Tuning SrZr2PbO6 (P4/mmm) to a set lattice parameter a through the pressure

Question: at which pressure does the lattice parameter a of SrZr2PbO6 (P4/mmm) reach 4.0881 Å, within 0.0050 Å? Calculations with PBE in Quantum ESPRESSO answer it. Runs are available only at 0, 3, 6, 9 and 12 GPa.

Run 1 at 3 GPa gives 4.1519 Å. The value so far is too high. Since pressure usually shortens the lattice parameters, the next setting is 9 GPa. It gives 4.1057 Å. The last two runs, joined by a straight line, point to about 11.3 GPa. The closest available setting is 12 GPa, which gives 4.0849 Å. That is close enough to 4.0881 Å. Search done after three runs.

The table below gives every run described above, in order.

| pressure (GPa) | a (Å) |
|---|---|
| 3 | 4.1519 |
| 9 | 4.1057 |
| 12 | 4.0849 |